Strain along [111] under uniaxial stress as a means of setting the uniaxial stress of BaZrO3 (cubic perovskite)

At which strain along [111] under uniaxial stress does the uniaxial stress of BaZrO3 (cubic perovskite) reach -1.03 GPa, within 0.20 GPa? Calculations with PBE in Quantum ESPRESSO are used to answer this. Calculations are available at -1, -0.5, +0.5 and +1 % and at no other settings.

The first run, at +0.5 %, gives 1.06 GPa. With the current result too high, the next step follows from the fact that more stretching needs more tensile stress. That step is -1 %, and its value is -2.16 GPa. Drawing a straight line through the two latest points, one expects the target at roughly -0.47 %. At -0.5 %, the nearest setting available, the calculation gives -1.07 GPa. Here the result agrees with the target of -1.03 GPa to within the tolerance, and the search closes after three runs.